For Bi2Sb2Se3S3 (Cm), the volume per atom is to be brought to 29.368 Å³ within 0.100 Å³ by choosing the share of Se replaced by Te. Runs use PBE+D3 in CP2K. The choice is restricted to 0, 33.3, 50, 83.3 and 100 %.

The first run, at 50 %, gives 28.140 Å³.

This falls short, but a single run gives no direction. A second run, at 100 %, gives 29.305 Å³. This is close enough, and the search ends.